This section looks for one among 14 crystals of three elements with a volume per atom of 24.6 Å³, within 0.8 Å³. Candidates are calculated one at a time with AM05 in SIESTA 5.4.2.

The table below lists the mean atomic mass of each candidate. These values are already known.

| candidate | mean atomic mass (u) |
|---|---|
| Cd3AsP (Cmme) | 88.6 |
| LiAg2Ge (Heusler) | 73.8 |
| La4Bi3Sb (Pm-3m) | 163.0 |
| NiPO3 (R3m) | 27.5 |
| Cd2SbCl (R-3m) | 95.5 |
| RbBiO2 (C2/c) | 81.6 |
| SrGa2Te4 (Cccm) | 105.4 |
| ScAlN2 (P3m1) | 25.0 |
| TaPbS2 (P6_3/mmc) | 113.1 |
| Ga3In5Te8 (C2) | 112.8 |
| YGaN2 (P-4m2) | 46.7 |
| CaCuP (P6_3/mmc) | 44.9 |
| MgZnO2 (P3m1) | 30.4 |
| Al2B3Sb5 (I-4m2) | 69.5 |

The choice is guided by earlier results. For crystals of three elements, those with a higher mean atomic mass mostly show a larger volume per atom.

1. The search starts with NiPO3. It gives 11.4 Å³.
2. This is too low. So the next candidate should have a higher mean atomic mass. It is Cd3AsP, with a mean atomic mass of 88.6 u. It gives 24.6 Å³.

So this crystal meets the target of 24.6 Å³. The search stops.